# Biaxial strain in the (001) plane and the volume per atom of AlTlH4 (I4/mcm)

We seek the biaxial strain in the (001) plane at which AlTlH4 (I4/mcm) has a volume per atom of 12.141 Å³, within 0.030 Å³. The answer comes from CHGNet 0.3.0 calculations in the chgnet package. The available settings are 0, +1.5, +3 and +4.5 %. No others can be used.

The first run, at 0 %, gives 11.701 Å³. A value that is too low calls for a change of setting. Since stretching a crystal usually gives it more volume, the change went toward +1.5 %. This gave 11.941 Å³. A straight line through the last two runs reaches the target at about +2.7 %. The nearest available setting is +3 %. It gives 12.158 Å³. This is within the tolerance, and the search ends.